Among 8 crystals of two elements, we want one with a bulk modulus of 195.6 GPa, accepting a deviation of up to 10.0 GPa. The candidates are run one by one with PBEsol in VASP.

We start from the mean nearest-neighbour distance of each candidate, which earlier calculations provide:

| candidate | mean nearest-neighbour distance (Å) |
|---|---|
| Si7Sn (Pmm2) | 2.3784 |
| RuB2 (Fddd) | 2.0178 |
| Al5Co (I4/mcm) | 2.4891 |
| CaSi2 (R-3m) | 2.6240 |
| AgSn3 (I4/mmm) | 3.1888 |
| CsBi (P4/mmm) | 3.5285 |
| BaAl4 (I4/mmm) | 2.8416 |
| RuW (Pmma) | 2.6752 |

A useful guide comes from earlier results for crystals of two elements: where the mean nearest-neighbour distance is larger, the bulk modulus is mostly lower.

The search begins with BaAl4, with a bulk modulus of 55.7 GPa. The result is below the target, which points to a crystal with a smaller mean nearest-neighbour distance. Next is Si7Sn (2.3784 Å), giving 84.3 GPa. That is too low, so the next candidate should have a smaller mean nearest-neighbour distance. We chose RuB2, whose mean nearest-neighbour distance is 2.0178 Å, and it gives 318.8 GPa. The search has ended without a match. Taken together, the results so far and the rule that guided the search place the wanted crystal at mean nearest-neighbour distance between 2.0178 Å and 2.3784 Å, but none of the untried candidates falls in that range. The nearest result came from Si7Sn, at 84.3 GPa.